Calculations with LDA in SIESTA are used to find the thickness of a film with (100) faces at which the density of states near the Fermi level of NiPd (C2/m) is 1.710 states/eV per atom, within 0.007 states/eV per atom. Prior to these calculations, all structures were relaxed with PBEsol. Within the present scheme, calculations are possible exclusively at 4.3, 8.5, 12.8 and 17.1 Å.

A first calculation at 12.8 Å gives 1.685 states/eV per atom.

This is too low, and a single run does not show in which direction to move. A second run is therefore made at 8.5 Å, giving 1.705 states/eV per atom. The target, 1.710 states/eV per atom, is thus reached within the tolerance after two runs.